# Finding the pressure that gives BaIBr (half-Heusler) a target lattice parameter a

For BaIBr (half-Heusler), we search for the pressure that gives a lattice parameter a of 7.385 Å within 0.030 Å, using PBEsol in ABINIT. A run is possible at 0, 2, 4 and 8 GPa, and at no setting in between or beyond.

A first run at 0 GPa returns 7.920 Å. So far the result is too high. Because pressure usually shortens the lattice parameters, the next run uses 4 GPa and obtains 7.602 Å. A straight line through the two latest runs hits the target at roughly 6.7 GPa. At 8 GPa, the nearest available setting, the result is 7.399 Å. The target, 7.385 Å, is reached within the tolerance, and the search stops.